Effect of share of P replaced by N on the mean nearest-neighbour distance of ZrP (rock salt)

Calculations with PBEsol in Quantum ESPRESSO were run to find the share of P replaced by N that brings the mean nearest-neighbour distance of ZrP (rock salt) to 2.604 Å, within 0.020 Å. Runs are restricted to 0, 25, 50, 75 and 100 %, and no intermediate settings can be computed.

The first run, at 50 %, gives 2.467 Å. One run leaves the direction open, and the value is too low. The second run, at 0 %, gives 2.617 Å. With this, the search is complete after two runs.